## Locating the pressure that gives AlCo (CsCl type) a chosen lattice parameter a

Target: a lattice parameter a of 2.867 Å for AlCo (CsCl type), within 0.004 Å. The setting varied is pressure, and each run uses revPBE in SIESTA. No settings other than 0, 5, 10, 15 and 20 GPa are available for calculation.

At 10 GPa, the first result is 2.818 Å. The value so far is too low. Since pressure usually shortens the lattice parameters, the next setting is 5 GPa, which gives 2.842 Å. A linear estimate from the last two runs puts the target near −0.2 GPa. The closest setting available, 0 GPa, gives 2.868 Å. The result is close enough to the target, and no further runs are needed.